# Candidates for a target effective hole mass among crystals that contain magnesium

Candidates: 11 crystals that contain magnesium. The effective hole mass of each is calculated in turn with PBE in CP2K 2026.2 until one reaches 2.765 mₑ within 0.100 mₑ. Structural relaxation was done separately, with PBEsol, prior to these calculations. Candidate band gaps from earlier calculations are tabulated below.

| candidate | band gap (eV) |
|---|---|
| Mg2ZnO3 (I4/mmm) | 2.4 |
| SrMgHfPbO6 (Pmm2) | 1.5 |
| MgTi2P2O10 (P2_1/c) | 3.2 |
| SrMgO4 (P2_1/c) | 2.8 |
| MgZn3Se4 (Pm) | 1.5 |
| MgCd4Hg3Se4S4 (P3m1) | 0.4 |
| Rb2MgZnH6 (Fm-3m) | 0.3 |
| MgZnO2 (R-3m) | 2.6 |
| MgAl4CdO8 (F-43m) | 3.6 |
| Mg2SnS3 (Immm) | 0.8 |
| MgZn4Cd3O8 (P3m1) | 0.5 |

Guide for crystals that contain magnesium: a larger band gap mostly means a larger effective hole mass, according to earlier results.

The search starts with Rb2MgZnH6, which gives 0.464 mₑ. The result is below the target, so the next candidate has a larger band gap: MgTi2P2O10, at 3.2 eV. It gives 2.760 mₑ. The target of 2.765 mₑ is met by this crystal, and the search stops here.